## Which pressure gives ZnGeO2 (Cmc2_1) the lattice parameter a we want

The task is to find the pressure at which ZnGeO2 (Cmc2_1) has a lattice parameter a of 4.2440 Å, within 0.0030 Å. I use rev-vdW-DF2 calculations in VASP 6.6.1 for it. Keep in mind that the setup allows 0, 1.5, 3 and 4.5 GPa and nothing else.

At 1.5 GPa, the first run comes out at 4.2785 Å. The value so far is too high. Since pressure usually shortens the lattice parameters, I move to 3 GPa, which gives 4.2609 Å. Going by a straight line through the last two points, the target lies at about 4.4 GPa. So I take 4.5 GPa, the nearest setting, which gives 4.2445 Å. That is within the tolerance, and the search stops here.